Which of 8 crystals of space group P-42m has a maximum atomic spin moment of 3.9 μB, within 0.1 μB, is settled here by calculating the candidates one after another with PBEsol in VASP.

The table below lists the mean nearest-neighbour distance of each candidate, taken from earlier calculations.

| candidate | mean nearest-neighbour distance (Å) |
|---|---|
| ZrHf2MoO8 | 2.05 |
| MnAgPtPb | 2.83 |
| Co8PN | 1.95 |
| Ga2FeTe4 | 2.58 |
| Co8SiN | 2.00 |
| FeCu3Se2S2 | 2.28 |
| Co8GeN | 2.04 |
| Co8BN | 1.78 |

For crystals of space group P-42m, earlier results indicate that a larger mean nearest-neighbour distance usually comes with a larger maximum atomic spin moment. The search uses this as a guide.

The first candidate is Ga2FeTe4, with a maximum atomic spin moment of 3.0 μB.

To bring the value up, the next candidate is MnAgPtPb, whose mean nearest-neighbour distance is larger at 2.83 Å. The result is 3.9 μB.

The tolerance is satisfied, which identifies this crystal as the one the search was looking for.